### Screening crystals of space group P6/mmm for a chosen Young's modulus

Which of 11 crystals of space group P6/mmm has a Young's modulus of 229.8 GPa, within 20.0 GPa? I calculated the Young's modulus with PET-OMAD-S in UPET, one candidate at a time. For each candidate, the volume per atom is already known from earlier calculations. I collect these values in the following table.

```json
[
  {"candidate": "MgSc3B8", "volume per atom (Å³)": 9.726},
  {"candidate": "SrLaGe4", "volume per atom (Å³)": 24.066},
  {"candidate": "Hf3NbB8", "volume per atom (Å³)": 9.553},
  {"candidate": "YSi2", "volume per atom (Å³)": 18.599},
  {"candidate": "ScBe5", "volume per atom (Å³)": 10.252},
  {"candidate": "SrGa2", "volume per atom (Å³)": 25.020},
  {"candidate": "Sb", "volume per atom (Å³)": 28.051},
  {"candidate": "ZrB2", "volume per atom (Å³)": 10.077},
  {"candidate": "HfBe5", "volume per atom (Å³)": 10.055},
  {"candidate": "InAg", "volume per atom (Å³)": 22.131},
  {"candidate": "SrGa2Ag3", "volume per atom (Å³)": 20.069}
]
```

I relied on a trend seen in earlier results for crystals of space group P6/mmm: where the volume per atom is larger, the Young's modulus mostly falls.

I started with Sb, which gives 40.8 GPa. Too low, so I looked for a smaller volume per atom and took SrGa2Ag3 (20.069 Å³). The result is 71.6 GPa. That is too low, so I turned next to a crystal with a smaller volume per atom: ZrB2, whose volume per atom is 10.077 Å³. It gives 463.1 GPa. That is too high, so I turned next to a crystal with a larger volume per atom: YSi2, whose volume per atom is 18.599 Å³. It gives 55.5 GPa. Since the result is too low, the next candidate has a smaller volume per atom. I chose ScBe5 (10.252 Å³), which gives 220.9 GPa. So this is the crystal that the search was meant to find, reached after five runs.